Tuning the transverse strain of WMoS4 (P-6m2) through the strain along [11-20] under uniaxial stress

Which strain along [11-20] under uniaxial stress brings the transverse strain of WMoS4 (P-6m2) to -0.27 %, give or take 0.04 %? Runs with PET-OMAD-S+D3(BJ) in UPET settle it. The available runs cover -2, -1, +1 and +2 % and nothing in between.

The first run, at -1 %, gives 0.21 %. It is known that a crystal that is stretched in one direction usually shrinks across it. With the current value too high, the search moves to +2 % and obtains -0.39 %.

A linear estimate based on the last two runs lands at about +1.4 %, so the next run uses +1 %, the nearest available setting. It gives -0.20 %. No setting reaches the target of -0.27 %. It lies between the results for the neighbouring settings +1 % and +2 %, but neither is within the tolerance. The closer of the two is +1 %, with -0.20 %, and a straight line between the two results meets the target at about +1.4 %.